The effective electron mass of crystals of three elements and the choice of a crystal

Among 9 crystals of three elements, one with an effective electron mass of 0.084 mₑ, within 0.020 mₑ, is sought. Candidates are calculated one at a time with WC in SIESTA 5.4.2.

The table below lists the minimum direct gap of every candidate, taken from earlier calculations.

```
candidate,minimum direct gap (eV)
CsCaF3 (cubic perovskite),7.23
ZnHgS2 (P6_3mc),0.49
MgCd3Te4 (Amm2),1.05
ZnPtF6 (R-3),2.09
KNaO (half-Heusler),2.15
BaIF (P4/nmm),4.08
MgHgO2 (R-3m),2.24
Al5Sb2P3 (R3m),0.59
Na2SO4 (Fddd),5.05
```

Since earlier results for crystals of three elements mostly pair a larger minimum direct gap with a larger effective electron mass, the search is steered accordingly.

First, Na2SO4 is calculated, giving 0.513 mₑ.

Too high. Moving to a smaller minimum direct gap, the next candidate is BaIF (4.08 eV), which gives 0.451 mₑ.

Since the result lies above the target, the next candidate should have a smaller minimum direct gap. The choice is MgHgO2 (2.24 eV), giving 0.420 mₑ.

Since the result is too high, MgCd3Te4 is taken next, with its smaller minimum direct gap of 1.05 eV. It gives 0.084 mₑ.

The target of 0.084 mₑ is met by MgCd3Te4, with 0.084 mₑ.